The question is at which biaxial strain in the (100) plane the mean nearest-neighbour distance of Ca2ZnGe3H2 (Pm) reaches 2.0698 Å, within 0.0008 Å. This is answered by calculations with PET-OMat-S in UPET. Runs can only be performed at the following settings: -0.8, 0, +0.8 and +1.6 %.

The initial run was done at 0 % and yields 2.0756 Å. The value so far is too high. Since stretching a crystal usually moves its atoms apart, the next run uses -0.8 %, which gives 2.0695 Å. The target of 2.0698 Å is thus met within tolerance, and the search stops here. Interpolating between the runs, a value of exactly 2.0698 Å is estimated at about -0.761 %.